**Finding the share of Sr replaced by Ca that gives Sr2BrN (R-3m) the wanted mean nearest-neighbour distance**

What we want is the share of Sr replaced by Ca at which Sr2BrN (R-3m) has a mean nearest-neighbour distance of 2.6053 Å, give or take 0.0060 Å. To find it, we run PET-OMAD-S calculations in UPET 0.3.1. The runs available to us cover 0, 25, 50, 75 and 100 %, and nothing in between.

First we try 25 %, which gives 2.6770 Å. The result is too high. To find out which way to go, we need a second point, taken at 0 %, and it comes out at 2.7584 Å. If the change were linear, the target would be at about 47 %. Nearest to that is 50 %, and the run there gives 2.6517 Å. A linear estimate from the last two runs points to about 72 %. Taking the nearest available setting, 75 %, we get 2.6028 Å. Here the result is inside the tolerance, and the search is done after four runs.

Here are all the runs from above, listed in the order they were done.

```
share replaced (%)  mean nearest-neighbour distance (Å)
25                                               2.6770
0                                                2.7584
50                                               2.6517
75                                               2.6028
```